In this exercise we ask at which biaxial strain in the (0001) plane the mean nearest-neighbour distance of GaBO3 (R-3c) reaches 1.517 Å, within 0.001 Å. We answer it with r2SCAN calculations in VASP. The available settings are limited to -2.4, -1.2, 0, +1.2 and +2.4 %.

As a starting point we take 0 %, which gives 1.502 Å.
The current value is too low, and stretching a crystal usually moves its atoms apart. Both together point to +1.2 % as the next setting. Running it gives 1.509 Å.
A straight line through the last two runs reaches the target at about +2.6 %. The nearest available setting is +2.4 %, and it gives 1.517 Å.
This is within the tolerance, so the search ends here.